The aim was to find, among 12 crystals that contain zirconium, a crystal whose Fermi velocity equals 2.80 ×10⁵ m/s to within 0.09 ×10⁵ m/s. Each candidate was calculated in turn using PBE in FLEUR MaX-R8.1. The crystal structures used in these calculations had previously been relaxed with r2SCAN.

The mean atomic mass of every candidate is known in advance and is given in the following table.

| candidate | structure | mean atomic mass (u) |
|---|---|---|
| ZrSe2 | fluorite | 83.06 |
| ZrWC2 | Pmm2 | 74.77 |
| LuYZrTa | Pmm2 | 134.01 |
| ZrTaC2 | P4/mmm | 74.05 |
| Zr3Cu | Cu3Au type | 84.30 |
| ZrNbSi2 | Pmmm | 60.08 |
| ZrTiSi2 | Pmmm | 48.82 |
| ZrHfSi2 | Pmmm | 81.47 |
| ZrSi | Cmmm | 59.65 |
| ZrTaSi2 | P4/mmm | 82.09 |
| ZrMoSi2 | Pmm2 | 60.84 |
| Zr2SiGe | Pmmm | 70.79 |

Earlier data for crystals that contain zirconium suggest that the mean atomic mass and the Fermi velocity vary in opposite directions: where the mean atomic mass is higher, the Fermi velocity is mostly lower. The choice of candidates followed this pattern.

For the first candidate, ZrTaC2, the calculation gave 7.48 ×10⁵ m/s. Since the value was too high, LuYZrTa was calculated next, its mean atomic mass of 134.01 u being higher. The result was 2.41 ×10⁵ m/s. With the result below the target, the search moved to Zr3Cu, whose mean atomic mass is lower at 84.30 u, and obtained 2.83 ×10⁵ m/s. As the value lies within the tolerance, this is the crystal sought, found after three runs.